Tuning the band gap of CsPbI3 (cubic perovskite) by pressure

This search determines the pressure that brings the band gap of CsPbI3 (cubic perovskite) to 0.867 eV, within 0.020 eV. Calculations use PBEsol and are performed in VASP. Runs are available only at the following settings: 0, 0.5, 1 and 2 GPa.

Starting at 0 GPa, the result is 1.204 eV. The first run used a setting at one end of the available range and gave a value above the target. Only settings on one side remain. The next run uses 0.5 GPa and gives 1.110 eV. A straight line through the last two runs reaches the target at about 1.79 GPa. The nearest available setting is 2 GPa, which gives 0.857 eV. The tolerance is met. No further runs are made.